Runs with PBEsol in the unnamed code are used to find the share of Sr replaced by Ba at which Sr2NbAlO6 (P4/mmm) reaches a band gap of 0.430 eV. A deviation of up to 0.008 eV is accepted. Calculations are available only at 0, 25, 50, 75 and 100 %.

Run 1 is at 0 % and gives 0.538 eV.

The first run used an extreme setting. Its value was too high. Only settings on one side remain. The next run uses 25 %. It gives 0.506 eV.

The last two runs define a straight line. It meets the target at about 84 %. The next run is at 75 %, the nearest available setting, and gives 0.432 eV.

This value is close enough to the target. The search is complete.